The aim was to identify, among 13 crystals that contain tungsten, a crystal whose density of states near the Fermi level equals 0.606 states/eV per atom to within 0.030 states/eV per atom. Calculations at the RPBE level were run with SIESTA for one candidate at a time. The geometries used were obtained from a preceding relaxation with PBE. The following table lists the candidates together with their known mean atomic mass.

| candidate | mean atomic mass (u) |
|---|---|
| NiPdW2 (Pmmm) | 133 |
| La2WMoN6 (Pmm2) | 64 |
| Ca2WN2 (C2/m) | 58 |
| W4BO (I-4m2) | 127 |
| NiPtW2 (Pmmm) | 155 |
| NiIrW2 (Pmmm) | 155 |
| NiAgW2 (Pmmm) | 134 |
| WMo6 (C2/m) | 109 |
| TaWMo (Fmm2) | 154 |
| TaWC2 (R-3m) | 97 |
| CoNiW2 (Pmmm) | 121 |
| ZnPdW6 (P4/mmm) | 159 |
| NbWO4 (I-4m2) | 57 |

The selection is guided by earlier results for crystals that contain tungsten, in which a higher mean atomic mass mostly went with a higher density of states near the Fermi level. The first candidate was La2WMoN6, for which a density of states near the Fermi level of 0.088 states/eV per atom was obtained. Since the last result was too low, a candidate with a higher mean atomic mass was taken. For NiPdW2 (133 u), 0.973 states/eV per atom was obtained. Drawing a straight line through the previous two results pointed to a mean atomic mass of about 104 u. Among those left, WMo6 (109 u) was closest. Its result was 0.609 states/eV per atom. This crystal is therefore the one that was sought, and the search is ended.